Calculations with PBE in the unnamed code serve to find the isotropic strain that brings the band gap of AgInTe2 (chalcopyrite) to 0.14 eV, to within 0.01 eV. Calculations are available only at -3, -2.25, -1.5, -0.75 and 0 %, so the answer must be chosen from these settings.

A first calculation at 0 % yields 0.05 eV. The value from the first run, made at a limiting setting, falls below the target. The search therefore continues on the only side left, where -0.75 % gives 0.10 eV.

From a linear estimate based on the last two runs, the target should lie near -1.35 %. The run at -1.5 %, the nearest available setting, gives 0.15 eV. This meets the target of 0.14 eV within the tolerance, and no further runs are needed.